We want to find the biaxial strain in the (0001) plane at which InAlN2 (P3m1) has a volume per atom of 13.488 Å³, give or take 0.020 Å³. To find it, we run revPBE in SIESTA. The set of possible runs is limited to -1, -0.5, 0, +0.5 and +1 %.

Our first setting is 0 %, and it gives 13.585 Å³.

The current value is too high. It is known that stretching a crystal usually gives it more volume. Following that, the next setting is −1 %, with a result of 13.382 Å³.

A linear estimate from the last two points puts the target near −0.48 %. So we go to −0.5 %, the closest available setting, and get 13.483 Å³.

This is close enough to the target of 13.488 Å³, and we can stop.